### Tuning the volume per atom of GaIn3Te4 (I-42m) by share of In replaced by Al

This entry tracks a search for the share of In replaced by Al that brings the volume per atom of GaIn3Te4 (I-42m) to 29.7 Å³, within 0.2 Å³, using PET-OMAD-S calculations in UPET 0.3.1. Calculations are available only at the following settings: 0, 33.3, 66.7 and 100 %.

A first calculation at 66.7 % yields 27.4 Å³. That is too low, and one run alone does not show which way to move, so a second run was made at 100 %. It gives 26.0 Å³. A straight line through the last two runs reaches the target at about 12 %. The nearest available setting is 0 %, which gives 29.6 Å³. That is close enough to the target of 29.7 Å³, and the search ends.

The following table gathers the runs described above, listed in the sequence in which they were made.

```
share replaced (%)  volume per atom (Å³)
66.7                                27.4
100                                 26.0
0                                   29.6
```